The candidates are 16 crystals of space group Pm-3m. The goal is a mean nearest-neighbour distance of 2.90 Å, within 0.04 Å. Each candidate is calculated separately with PBE in VASP.

The table below gives the known mean atomic mass of each candidate.

```
candidate  mean atomic mass (u)
Na3LiF4                    19.0
GaFe3N                     50.3
Na8SO3                     22.0
YC6                        23.0
Mn3GaN                     49.7
Lu3ZrTe4                  140.8
CaSn3S4                    65.6
LuY3N4                     62.2
AlCo3C                     43.2
Ca3PN                      33.0
GaCd3N                     84.2
Sn4Te3Se                  117.1
CdPb3Se4                  131.2
Mg3PbF8                    36.0
GaNi3N                     52.0
Na4Br3F                    43.8
```

Among crystals of space group Pm-3m, a higher mean atomic mass mostly goes with a larger mean nearest-neighbour distance. The search uses this to choose the next candidate.

The first candidate is GaNi3N. Its mean nearest-neighbour distance comes out as 2.05 Å.

This result is too low. The next candidate therefore has a higher mean atomic mass. It is Sn4Te3Se, with a mean atomic mass of 117.1 u. Its result is 3.16 Å.

The target is lower than this result. The next choice is CaSn3S4, whose mean atomic mass is lower, at 65.6 u. It gives 2.91 Å.

This crystal is the one that was looked for. The search ends here.